Calculations with PBEsol in VASP 6.6.1 are used to find the biaxial strain in the (001) plane at which ZrCrN2 (P4/mmm) has a density of 6.58 g/cm³, to within 0.01 g/cm³. At settings other than 0, +0.75, +1.5 and +2.25 %, no runs could be done.

A first run at 0 % results in 6.74 g/cm³. Up to this point the value was too high. It is known that stretching a crystal usually lowers its density, so the search moved to +0.75 % and obtained 6.66 g/cm³.

A linear estimate from the last two runs puts the target at about +1.50 %, so the next run is at +1.5 %, the nearest setting available. It gives 6.58 g/cm³. The difference from the target is within the tolerance, and the search was complete after three runs.